This entry seeks the biaxial strain in the (0001) plane at which GaIn3Se2S2 (P3m1) has a mean nearest-neighbour distance of 2.558 Å. A deviation of 0.002 Å is accepted. The runs use PET-OMat-S+D3(BJ) in UPET. Runs are available only at the following settings: -1.5, 0, +1.5 and +3 %.

Starting at +3 % gives a value of 2.587 Å. It is known that stretching a crystal usually moves its atoms apart. The value reached so far is too high. The next run therefore uses +1.5 %. Its result is 2.572 Å. The last two runs define a straight line. It meets the target at about +0.1 %. At 0 %, the nearest setting, the value is 2.558 Å. This lies within the tolerance, and the search ends.